At which biaxial strain in the (010) plane does the minimum direct gap of SiGeO4 (P2_1/c) reach 2.65 eV, within 0.05 eV? Calculations with LDA in SIESTA answer this. These calculations start from structures already relaxed with PBE. Calculations can be done for -2.4, -1.2, 0, +1.2 and +2.4 % and for no other setting.

The search begins with a run at 0 %, which gives 2.42 eV.

The value is below the target. The direction is not yet known, so a second run follows at -2.4 %. It gives 2.94 eV.

By a linear estimate, the target lies at about -1.1 %. The next run is at -1.2 %, the nearest available setting. It yields 2.66 eV.

The result lies within the tolerance. No further runs are needed.